### Choosing the pressure for a target elastic constant C33 in MgSiO3 (R-3)

The task is to find the pressure at which the elastic constant C33 of MgSiO3 (R-3) reaches 359 GPa, within 4 GPa. We answer this with PBEsol calculations in VASP. The settings we are able to run are 0, 3, 6, 9 and 12 GPa, and no others.

Starting at 0 GPa, we obtain 352 GPa.

The first run, at the outermost setting, gave a value that is too low. With that, the search can only move in one direction. Next comes 3 GPa, with a result of 370 GPa.

Here the search runs out of settings. 359 GPa lies between what 0 GPa and 3 GPa give, but both results are outside the tolerance. The nearer one comes from 0 GPa, with 352 GPa. A straight line between the two results suggests about 1.2 GPa as the setting that would reach the target.